# Searching among crystals that contain selenium for a target longitudinal speed of sound

Which of these 12 crystals that contain selenium has a longitudinal speed of sound of 4.01 km/s, give or take 0.03 km/s? We work through them one by one with PET-OMat-S runs in UPET.

From earlier calculations we already know the volume per atom for every candidate. Here they are:

```
candidate,volume per atom (Å³)
MgZn3Cd3Se7 (R3m),26.73
MgCdSe2 (Pmc2_1),28.37
Al2Ga2Se3S3 (P1),24.48
MgMnTeSe (Cm),23.13
Ba2HfSe2S2 (I4/mmm),29.27
Hf5Se4 (I4/m),21.31
MnZn3Te3Se (Amm2),28.50
Zn4TeSe2S (P1),24.15
Pd4Se3S5 (R3),18.72
Cd2HgSe2S (Imm2),28.89
InHgPSe (R3m),28.36
Mg7Zn2CdSe4S6 (P1),24.18
```

In earlier results for crystals that contain selenium, those with a larger volume per atom mostly showed a lower longitudinal speed of sound. So we lean on the volume per atom when choosing. Starting with Zn4TeSe2S: 4.19 km/s. The last result is above the target, so the search moves to a larger volume per atom. Al2Ga2Se3S3, with 24.48 Å³, gives 4.01 km/s. So this crystal is the one the search was after. Done after two runs.